Identification of a crystal with a prescribed longitudinal speed of sound among crystals that contain caesium

The task is to identify which of 14 crystals that contain caesium has a longitudinal speed of sound of 6.840 km/s within 0.100 km/s. Candidates are calculated one after another with LDA, using GPAW 26.7.0.

The following table lists the mean nearest-neighbour distance of the candidates as determined in earlier calculations.

```
candidate         structure  mean nearest-neighbour distance (Å)
Cs2TeCl6              Fm-3m                                 2.75
CsCaCl3    cubic perovskite                                 2.84
Cs2NbSbO6             Fm-3m                                 2.19
Cs2NaFeF6             Fm-3m                                 2.19
Cs2NaBiF6             Fm-3m                                 2.42
CsPbI3     cubic perovskite                                 3.32
CsMg4As2P            P4/mmm                                 2.74
CsPbBr3    cubic perovskite                                 3.12
CsSbO3     cubic perovskite                                 2.21
CsPbCl3    cubic perovskite                                 2.98
CsBiS2                 R-3m                                 2.96
CsLi3Br4              Pm-3m                                 3.09
CsLiSe               P4/nmm                                 2.91
CsRbMgSe2             P-4m2                                 2.96
```

Candidates were chosen with reference to earlier results for crystals that contain caesium, which show that a larger mean nearest-neighbour distance mostly goes with a lower longitudinal speed of sound.

For CsLi3Br4, the first candidate, the longitudinal speed of sound is calculated to be 3.223 km/s. Since the value is too low, the search moves to a smaller mean nearest-neighbour distance. For Cs2NbSbO6, with 2.19 Å, 6.871 km/s is obtained. This crystal is thus the one sought, and no further candidates were calculated. In total, two runs were made.